Target: a volume per atom of 12.855 Å³ ± 0.030 Å³ for GaInN2 (R3m). Parameter varied: share of Ga replaced by Al. Method: PBEsol+D3, SIESTA 5.4.2. Only the settings 0, 33.3, 66.7 and 100 % are available for the calculations.

The first run is made at 33.3 % and gives 13.237 Å³.

Too high. To learn which direction lowers it, the next run is at 100 %, which gives 12.853 Å³.

With this result inside the tolerance, the search is concluded.

An interpolation between runs places the exact value of 12.855 Å³ at about 99.7 %.